We search 9 crystals with the cubic Laves structure for one with a maximum zone-centre phonon frequency without LO shift of 402.07 cm⁻¹, allowing 7.00 cm⁻¹ either way. Each candidate is calculated on its own, with EAM in LAMMPS 22 Jul 2025. The table below lists the mean atomic mass of each candidate, which we already know.

| candidate | mean atomic mass (u) |
|---|---|
| Cu2Au | 108.02 |
| ZrFe2 | 67.64 |
| TaFe2 | 97.55 |
| ZrW2 | 152.97 |
| ZrCo2 | 69.70 |
| TiMo2 | 79.92 |
| Au2Pb | 200.38 |
| MgAg2 | 80.02 |
| ZrMo2 | 94.37 |

To choose well, we use what earlier results show for crystals with the cubic Laves structure, namely that a higher mean atomic mass mostly comes with a lower maximum zone-centre phonon frequency without LO shift.

The first candidate is ZrW2, which gives 259.75 cm⁻¹. To bring the value up, we go to a crystal with a lower mean atomic mass: ZrMo2, at 94.37 u. This gives 311.74 cm⁻¹. Too low. So we look for a lower mean atomic mass and choose ZrFe2, at 67.64 u. Its result is 398.87 cm⁻¹. We have found our crystal, so the search is finished.